**The effective electron mass across crystals of space group R-3c and the search for a desired value**

Which of 10 crystals of space group R-3c attains an effective electron mass of 1.0 mₑ, within a tolerance of 0.1 mₑ? Candidates are calculated in turn, at the LDA level in VASP. Earlier calculations give the band gap of each candidate, as listed in the table below.

| candidate | band gap (eV) |
|---|---|
| Ba3W2O9 | 3.377 |
| Al2Se3 | 1.319 |
| Ba3NaBiO6 | 2.064 |
| NbCuO3 | 0.379 |
| LaAlO3 | 3.903 |
| LaScO3 | 3.975 |
| Ga2O3 | 2.995 |
| ScAlO3 | 3.973 |
| Sr3Te2O9 | 2.282 |
| Sr3Mo2O9 | 2.675 |

Which candidate to try is decided with reference to crystals of space group R-3c, for which earlier work shows that a larger band gap is mostly accompanied by a larger effective electron mass.

The first candidate is LaAlO3, whose effective electron mass comes out at 0.7 mₑ. To raise the result, a candidate with a larger band gap is needed, and LaScO3 (3.975 eV) is calculated next, giving 1.1 mₑ. This crystal therefore meets the requirement, and the search is complete.